The question here is at which biaxial strain in the (001) plane the mean nearest-neighbour distance of LuTa2InO8 (P2) reaches 1.950 Å, within 0.001 Å. We answer it with LDA calculations in the unnamed code. Runs can be done at -1.5, 0, +1.5 and +3 %, but not at any setting in between or beyond.

A first calculation at -1.5 % yields 1.945 Å. The value we have is too low, and we know that stretching a crystal usually moves its atoms apart. That points us to 0 %. This run gives 1.950 Å. That meets the target of 1.950 Å. The search is complete after two runs.